Task: find the pressure at which ZnCdAsCl (R3m) has a density of 4.848 g/cm³ ± 0.010 g/cm³, using PBEsol in VASP. You can run the calculation at 0, 0.5, 1, 1.5 and 2 GPa, but at no other setting.

At 2 GPa, the first result is 4.959 g/cm³. So far the result is too high, and pressure raises the density. The search therefore moves to 1.5 GPa and obtains 4.901 g/cm³.

From a straight line through the last two points, the target lies at about 1.04 GPa. At 1 GPa, the nearest available setting, the run gives 4.841 g/cm³. The result is close enough to 4.848 g/cm³, and the search ends here.

Table of the runs described above, in the order made:

```
pressure (GPa)  density (g/cm³)
2                         4.959
1.5                       4.901
1                         4.841
```